**Searching among crystals that contain fluorine for a given band gap**

We now seek, among 11 crystals that contain fluorine, a crystal with a band gap of 4.7 eV, allowing 0.3 eV. The band gap is obtained with PBEsol in the unnamed plane-wave code for one candidate after another.

Previous calculations provide the formation energy for all candidates. They are shown in the table that follows.

| candidate | structure | formation energy (eV/atom) |
|---|---|---|
| BaAlBO3F2 | P-62c | -3.221 |
| LaYO2F2 | R3m | -3.889 |
| Cd3Br3ClF2 | Fmm2 | -1.264 |
| Cs2PtClF5 | I4mm | -2.043 |
| CsCaF3 | cubic perovskite | -3.487 |
| Ag2F3 | R-3c | -0.969 |
| Ca2Cl3F | Pmn2_1 | -2.785 |
| CaHgF3 | R3c | -2.576 |
| Cu6I3BrF2 | P31m | -0.356 |
| MnNiF6 | R-3 | -2.091 |
| K2NaAlF6 | Fm-3m | -3.201 |

Among crystals that contain fluorine, a higher formation energy has mostly gone together with a smaller band gap in earlier results, and the search makes use of this. First we calculate Ag2F3, which gives 0.0 eV. Since the value is too low, the next candidate is Ca2Cl3F, with a lower formation energy of -2.785 eV/atom. Its result is 4.6 eV. Its result lies within the tolerance of the target, so this is the crystal sought, found after two runs.